Adjusting biaxial strain in the (0001) plane to reach a specified c-axis lattice thermal conductivity at 300 K in Al2GaAsP2 (P3m1)

The aim is to find the biaxial strain in the (0001) plane at which Al2GaAsP2 (P3m1) has a c-axis lattice thermal conductivity at 300 K of 30.19 W/(m K), within 0.40 W/(m K). Each run is a PET-MAD-S 1.6 calculation in UPET. Runs are possible at 0, +1, +2 and +3 % only.

At 0 %, the result is 35.22 W/(m K). Too high at the extreme setting, so the next run moves inward. At +2 % the result is 30.23 W/(m K). This is within the tolerance, and the search ends after two runs.